At what biaxial strain in the (001) plane does the Fermi velocity of Sn (I4_1/amd) come to 12.696 ×10⁵ m/s, within 0.030 ×10⁵ m/s? To find out, calculations were run with PBEsol in the unnamed code. Calculations are available only at the settings -1, 0, +1 and +2 %.

The search begins at +2 %, where the result is 12.625 ×10⁵ m/s. The result of the first run, made at an end of the range, is too low. Only settings on one side are left, and 0 % comes next, giving 12.921 ×10⁵ m/s. The runs at 0 % and +2 % enclose the target, so +1 %, which lies between them, is tried next and gives 12.799 ×10⁵ m/s. Between the neighbouring settings +1 % and +2 %, the result passes the target of 12.696 ×10⁵ m/s, but neither setting gives a value within the tolerance. The closest result, 12.625 ×10⁵ m/s, belongs to +2 %. A linear estimate between the two puts the target at about +1.6 %.